Which biaxial strain in the (010) plane brings the strain normal to the plane of Ti2Ni2SiGe (P2_1/m) to -0.921 %? We accept results within 0.100 %. Each run is done with VASP 6.6.1 at the PBEsol level. The list of possible settings is fixed: -1, -0.5, +0.5 and +1 %. Runs at other settings are not possible.

The search begins at +0.5 %, with a result of -0.482 %. The last result is too high. The relevant physics is that a crystal that is stretched in a plane usually gets thinner across it. +1 % lies on the side this suggests. Its result is -0.967 %. The result falls within the tolerance. The search is done, with two runs in total.